Screening crystals that contain sodium for a target mean nearest-neighbour distance

Using PET-OMAD-S+D3(BJ) in UPET, I went through 16 crystals that contain sodium one at a time to find one with a mean nearest-neighbour distance of 2.8514 Å, allowing 0.0400 Å. For every candidate the mean atomic mass was already available, as listed below.

| candidate | structure | mean atomic mass (u) |
|---|---|---|
| NaLi2As | Heusler | 28 |
| NaTaO3 | Pnma | 50 |
| NaNO3 | R-3c | 17 |
| Cs2NaInCl6 | Fm-3m | 62 |
| Na4VInO6 | Cm | 29 |
| NaLiTa2S6 | R32 | 58 |
| Cs2NaYCl6 | Fm-3m | 59 |
| NaMgP | P6_3mc | 26 |
| NaLaTi2O6 | P4/mmm | 35 |
| NaLaScNbO6 | C2/m | 40 |
| NaLi2Bi | Heusler | 61 |
| NaVSeS | P-6m2 | 46 |
| NaHS | R3m | 19 |
| NaBiTeSe | P3m1 | 110 |
| NaTaSeS | P-6m2 | 79 |
| NaSrIn3P4 | P-43m | 64 |

I relied on a trend seen in earlier results for crystals that contain sodium: a higher mean atomic mass mostly came with a larger mean nearest-neighbour distance.

The search began with NaMgP, for which I got 2.6071 Å.

Since the value was too low, I went for NaLaScNbO6, with a higher mean atomic mass of 40 u. It came out at 2.0786 Å.

The step to NaLaScNbO6 led away from the target, against expectation, so the mean atomic mass did not tell the whole story. The search continued. Since the value was too low, I went for NaTaSeS, with a higher mean atomic mass of 79 u. It came out at 2.5763 Å.

A linear estimate from the previous two results put the target at a mean atomic mass near 101 u. Next was NaBiTeSe, whose mean atomic mass of 110 u was the closest left, and it came out at 2.8657 Å.

Since that was close enough to 2.8514 Å, this crystal was the one sought.